Using GLLB-SC in GPAW, we determine at which biaxial strain in its plane the minimum direct gap of WS2 (single layer) comes to 2.6 eV, within 0.1 eV. All structures were first relaxed with r2SCAN. Only then were the listed properties calculated, with a different method. The data set covers the settings -0.8, 0, +0.8 and +1.6 % and no others.

At 0 %, the starting point, the result is 2.4 eV.

The value is below the target. One run alone does not show the direction, so we try -0.8 % next and obtain 2.6 eV.

This meets the target within the tolerance, and the search stops after two runs.